The lattice parameter c of CaCd2P2 (P-3m1) depends on the share of P replaced by S. The setting at which it reaches 6.964 Å, within 0.010 Å, is located here by calculations with vdW-DF-cx in SIESTA. Only the settings 0, 8.33, 16.67 and 25 % are accessible to calculation.

The search begins at 16.67 %, where the value obtained is 6.826 Å. This is too low. Since a single run does not show in which direction to proceed, a second run is made at 8.33 %. It gives 6.912 Å.

Drawing a straight line through the two most recent results, one expects the target at roughly 3.3 %. At 0 %, the nearest setting to this, the value is 6.961 Å. The deviation from the target is within the tolerance, and the search ends here.